We search 15 sheets that contain bromine for an electron affinity of 4.9 eV within 0.1 eV, running r2SCAN in VASP for one candidate after another. Before these calculations, all structures had been relaxed with PBE.

Previous calculations provide the band gap of every candidate, as listed below.

| candidate | band gap (eV) |
|---|---|
| MgSnBr6 | 2.46 |
| GeBrN | 1.87 |
| Cr3CoS4Br4 | 0.55 |
| HfBrN | 2.53 |
| HgSnBr6 | 2.25 |
| SnBrN | 1.71 |
| Hg2Br3Cl | 3.30 |
| ZnSnBr6 | 2.37 |
| ZrBrN | 2.21 |
| TiBrN | 0.91 |
| CdSnBr6 | 2.38 |
| BrO3 | 1.29 |
| Mg2Br3Cl | 5.71 |
| CrCoS2Br2 | 0.55 |
| PbBr2 | 3.17 |

In earlier results for sheets that contain bromine, the electron affinity is mostly smaller where the band gap is larger. The search relies on this within these crystals.

1. For Cr3CoS4Br4, the first candidate, the calculated electron affinity is 5.9 eV.
2. Above the target, so the search turns to a larger band gap. SnBrN, at 1.71 eV, yields 4.9 eV.

After two runs, SnBrN reaches 4.9 eV and so matches 4.9 eV.